This search covers 11 crystals of space group Cmc2_1. The target is a band gap of 3.59 eV, with a tolerance of 0.10 eV, and I calculate the candidates singly with PBEsol in the unnamed code. The table below gives the volume per atom of each candidate, as known from earlier calculations.

```
candidate  volume per atom (Å³)
GaAl3N4                   10.69
Zn2SbN3                   12.81
Y2AlN3                    14.57
Bi2SiO5                   13.84
ScAl2N3                   11.47
Ga2InN3                   12.58
MoP2                      14.36
ScAl3N4                   11.27
W4Si7                     14.26
AlIn2N3                   13.55
LaTaO4                    13.49
```

Earlier results for crystals of space group Cmc2_1 show that those with a larger volume per atom mostly have a smaller band gap, and I used this to guide my choice.

1. I started with ScAl2N3. Its band gap comes out as 2.87 eV.
2. The value is too low. So the next pick is GaAl3N4, whose volume per atom is smaller, at 10.69 Å³. It gives 3.49 eV.

This crystal meets the target of 3.59 eV, and I stopped the search here.